Looking through crystals of space group I4_1/a for a suitable Debye temperature

The task is to find which of 8 crystals of space group I4_1/a comes to a Debye temperature of 376.72 K, allowing 10.00 K. The candidates are calculated with PET-MAD-S 1.6 in UPET 0.3.1, one at a time.

The volume per atom of each candidate is already known from earlier calculations and is listed in the table below.

```
candidate,volume per atom (Å³)
Cu2PtO4,10.72
Cu2PdO4,10.30
Li4PH,14.61
CaWS4,24.07
TiV2H4,7.38
CaWSe4,27.47
Li4AsH,15.25
BaWS4,28.64
```

For crystals of space group I4_1/a, previous calculations suggest that a larger volume per atom usually goes together with a smaller value of the Debye temperature. The search made use of this trend. BaWS4 is calculated first, with a result of 164.61 K. This is too low, so the next candidate has a smaller volume per atom: Li4AsH, with 15.25 Å³. It gives 377.24 K. The result is within the tolerance, which means this crystal is the answer, found after two runs.